### Target band gap within crystals of space group R3

Goal: find which of 12 crystals of space group R3 has a band gap of 1.15 eV, within 0.20 eV. We calculate the band gap one candidate at a time with r2SCAN in the unnamed plane-wave code.

The candidates with their known mean atomic mass:

| candidate | mean atomic mass (u) |
|---|---|
| Ru8SiGe7 | 84.07 |
| Mg2TiSnO6 | 31.12 |
| ScAl2GaO6 | 26.46 |
| MgZnSiGeO6 | 28.64 |
| Li2NbBiO6 | 41.18 |
| Lu2MgHfO6 | 64.87 |
| LiNbAgSbO6 | 42.55 |
| LiNb2HO6 | 28.98 |
| Li2NbVO6 | 25.37 |
| Mn4Si3Ge | 47.08 |
| ScAl3O6 | 22.19 |
| GaFe2BiO6 | 48.64 |

For crystals of space group R3, past results show mean atomic mass and band gap mostly moving in opposite directions: a higher mean atomic mass, a smaller band gap. That steers the search.

Starting with LiNbAgSbO6: 2.22 eV.

Too high, so we chose GaFe2BiO6, with a higher mean atomic mass of 48.64 u. It gives 1.01 eV.

That matches 1.15 eV within the tolerance, so this is our crystal.